Goal: find the pressure at which the lattice parameter a of Mg3ZnO4 (P4/mmm) equals 2.96 Å to within 0.01 Å. Method: PBEsol calculations in VASP 6.6.1. Only the following settings can be used in a run: 0, 2.5, 5 and 10 GPa.

Starting at 2.5 GPa, the calculation gives 2.98 Å.

At this point the result is too high. It is known that pressure usually shortens the lattice parameters. Applying this, the next setting is 5 GPa, and the run gives 2.96 Å. The value is close enough to the target of 2.96 Å, so no further run is needed.